Calculations with PBE+D3(BJ) in the unnamed code are used, one candidate at a time, to find which of 12 sheets that contain selenium has an electron affinity of 5.23 eV to within 0.05 eV.

From earlier calculations, the mean nearest-neighbour distance is available for every candidate. These values appear in the table that follows.

```
candidate           form  mean nearest-neighbour distance (Å)
GaSe            3 layers                                 2.46
Zr3HfSe8        2 layers                                 2.68
AgBiP2Se6       4 layers                                 2.34
SnSe2           5 layers                                 2.73
InSe            2 layers                                 2.66
Hf4PtSe2S8  single layer                                 2.52
Zr2HfSe6        4 layers                                 2.67
Ga3Te2Se        2 layers                                 2.52
TiPtSnSe6       3 layers                                 2.55
BiSbTeSe2   single layer                                 2.93
Ga3SeS2         3 layers                                 2.37
Hf3Se5S     single layer                                 2.63
```

As earlier results for sheets that contain selenium show, those with a larger mean nearest-neighbour distance tend to have a larger electron affinity, which serves as a guide in choosing candidates.

1. With GaSe as the first candidate, the result is 4.01 eV.
2. Too low a result points to a larger mean nearest-neighbour distance, and SnSe2, at 2.73 Å, is calculated next, yielding 5.29 eV.
3. From a straight line through the last two points, a mean nearest-neighbour distance of about 2.72 Å should meet the target. The nearest candidate left is Zr3HfSe8, at 2.68 Å, giving 5.20 eV.

Since the result is close enough to the target of 5.23 eV, this is the crystal sought, found after three runs.